Which of 9 crystals of space group P-3m1 has a longitudinal speed of sound of 7.319 km/s, within 0.200 km/s? We calculate the longitudinal speed of sound for one candidate at a time, with PET-OMAD-S+D3(BJ) in UPET 0.3.1.

For each candidate, the mean nearest-neighbour distance comes from earlier calculations. They are listed here.

| candidate | mean nearest-neighbour distance (Å) |
|---|---|
| K2BaS2 | 3.0365 |
| Sc2Ga3InN6 | 2.1532 |
| BaNa2S2 | 2.8330 |
| BaAg2S2 | 2.6692 |
| Y3Sc2InN6 | 2.3099 |
| YGaIn4N6 | 2.2812 |
| LiGaSe2 | 2.5953 |
| YSc2N3 | 2.2657 |
| Sc2Al3InN6 | 2.1006 |

Earlier results give a useful hint, at least for crystals of space group P-3m1. The mean nearest-neighbour distances and longitudinal speeds of sound mostly move in opposite directions. So a candidate with a larger mean nearest-neighbour distance likely has a lower longitudinal speed of sound.

YSc2N3 comes first. It gives 8.877 km/s. Too high. BaAg2S2 has a larger mean nearest-neighbour distance, namely 2.6692 Å, so it comes next. It gives 3.818 km/s. A straight line through the last two results puts the target at a mean nearest-neighbour distance of about 2.3900 Å. Of the crystals left, Y3Sc2InN6 comes closest, at 2.3099 Å. It gives 7.496 km/s. This crystal is the one that was sought, and the search stops.